# A search among crystals of four elements for a given transverse speed of sound

Goal: find, among 13 crystals of four elements, a crystal whose transverse speed of sound is within 0.1 km/s of 2.9 km/s. The transverse speed of sound of each candidate is calculated separately with r2SCAN in VASP.

The mean atomic mass of each candidate, known beforehand, is listed here.

| candidate | structure | mean atomic mass (u) |
|---|---|---|
| Cu2HgSiTe4 | I-42m | 108.27 |
| AlGaAg2Te4 | I-4 | 102.86 |
| MgCdHgSe3 | P3m1 | 95.70 |
| Be2SiSnSb4 | I-4 | 81.48 |
| SrTiGaIr | F-43m | 99.36 |
| Mg2AlCuSe4 | I-42m | 56.88 |
| Al4Bi2SbP | P3m1 | 84.83 |
| Al3GaAs3P | R3m | 50.80 |
| Cd3HgSeS3 | P3m1 | 89.12 |
| KLaSn2O6 | P4/mmm | 51.14 |
| BaSrNb2O6 | Fm-3m | 50.68 |
| Al2CuAsSe2 | I-4m2 | 58.40 |
| HgPb2TeS2 | P3m1 | 134.45 |

The search draws on a trend seen earlier for crystals of four elements: a higher mean atomic mass mostly comes with a lower transverse speed of sound.

We start with Al3GaAs3P: 3.5 km/s. To bring the value down, Al2CuAsSe2 is chosen for its higher mean atomic mass of 58.40 u. It yields 2.8 km/s. The search therefore ends: this is the crystal sought.